Crystals of three elements: a search by longitudinal speed of sound

I look among 11 crystals of three elements for one with a longitudinal speed of sound of 8.403 km/s, within 0.100 km/s. Each candidate is calculated separately with PET-OMAD-S in UPET 0.3.1.

The mean atomic mass is known for all candidates. The table below shows it.

| candidate | structure | mean atomic mass (u) |
|---|---|---|
| TaMoN2 | Pmm2 | 76 |
| HfSnSe4 | I-4 | 102 |
| Zn2TeSe | R-3m | 84 |
| Al4BiP3 | Amm2 | 51 |
| HfSiS | P4/nmm | 80 |
| Ta2Pd5Ir5 | P2/m | 155 |
| Nb3CN | R3m | 61 |
| Ta2NbC3 | C2/m | 82 |
| YScSb2 | P4/mmm | 94 |
| ZrSnS4 | Imma | 56 |
| GaAlN2 | Pmn2_1 | 31 |

To pick candidates, I rely on what earlier results show for crystals of three elements: those with a higher mean atomic mass mostly have a lower longitudinal speed of sound.

I begin the search with HfSnSe4 and obtain 2.000 km/s. The result is below the target. I therefore choose GaAlN2, with a lower mean atomic mass of 31 u, and get 8.365 km/s. This is the crystal I was looking for, so the search ends after two runs.